The runs below search 15 crystals of space group P3m1 for one whose density is 6.90 g/cm³, allowing 0.20 g/cm³ either way. Each run covers one candidate and uses r2SCAN in GPAW.

The search uses the mean atomic mass of each candidate, already known and given in this table.

```
candidate    mean atomic mass (u)
Ge11Pb5                       115
CdHg2Te3                      149
Si3Ge3Sn2                      67
Si3Sn2C                        56
Ta2NbMoC2                      96
LiInSe2                        70
ScGa5N6                        40
AlIn2As3                       80
Si7SnC8                        26
Ti3Ta3Al2C4                    66
Si7Ge2Sn7                      73
CaGaGeH                        46
MgSnAs2                        73
AlGa5As2N4                     48
LiAlO2                         16
```

For crystals of space group P3m1, the mean atomic mass and the density have mostly risen together in earlier results. Those with a higher mean atomic mass tend to have a higher density, and this guides the choice.

The search begins with Si7Ge2Sn7, which gives 4.60 g/cm³. That is below the target. The next candidate therefore has a higher mean atomic mass: Ge11Pb5, at 115 u, which gives 6.77 g/cm³. This crystal fits the search, and no further candidates are needed.